Using PET-MAD-S 1.6 in UPET 0.3.1, I searched for the biaxial strain in the (001) plane that gives W2MoSi6 (C222) a volume per atom of 13.70 Å³, within 0.02 Å³. The available settings are 0, +0.8, +1.6 and +2.4 %, and I have no runs between them.

The run at +0.8 % comes first and gives 13.41 Å³. The value so far is too low. Since stretching a crystal usually gives it more volume, I moved to +2.4 %, which gave 13.71 Å³. With this, the search is done. The result is within the tolerance, and it took two runs. Between the runs, interpolation gives about +2.347 % for exactly 13.70 Å³.